Which pressure brings the maximum zone-centre phonon frequency without LO shift of YRh2Si2 (I4/mmm) to 414.8 cm⁻¹, within 2.0 cm⁻¹? Calculations with MACE-MPA-0, done in MACE, settle this. The available settings are 0, 2, 4 and 6 GPa. No other setting can be run.

Run 1 is at 2 GPa. It gives 430.3 cm⁻¹. This is too high. The direction is not yet known, so a second run is made at 6 GPa. It gives 457.7 cm⁻¹. The last two runs define a straight line. It meets the target near -0.3 GPa. The closest setting is 0 GPa, which gives 415.9 cm⁻¹. The result is close enough to the target. No further run is needed.